### On the pressure required for a given minimum direct gap of Si (P6_3/mmc)

This section seeks the pressure that brings the minimum direct gap of Si (P6_3/mmc) to 1.95 eV within 0.01 eV, using a series of mBJ calculations in VASP. Relaxation of the crystal structures was carried out in advance with PBEsol. The set of settings at which calculations were possible is limited to 0, 2, 4 and 8 GPa.

A first run is made at 0 GPa, giving 1.75 eV.

A value that is too low at an extreme setting leaves only one direction open. Accordingly, 4 GPa was examined next, and it gave 1.86 eV.

A straight line through the preceding two runs meets the target at approximately 7.3 GPa. Since 8 GPa is the nearest setting available, the calculation is made there, giving 1.95 eV.

Since this agrees with the target of 1.95 eV to within the tolerance, the search concludes after three runs.

A summary of all runs, in the sequence in which they were made, is provided below.

| pressure (GPa) | minimum direct gap (eV) |
|---|---|
| 0 | 1.75 |
| 4 | 1.86 |
| 8 | 1.95 |